For Y2ScIn3N6 (C2), which strain along [001] under uniaxial stress gives a volume per atom of 13.34 Å³, to within 0.01 Å³? Calculations with r2SCAN, run in VASP 6.6.1, will tell us. The set of available settings is limited to 0, +0.8, +1.6 and +2.4 %.

Starting at +0.8 %, we obtain 13.22 Å³. The current value is too low, and stretching a crystal usually gives it more volume. This points towards +2.4 %, where the result is 13.34 Å³. As this falls within the tolerance, we stop the search, having made two runs in total.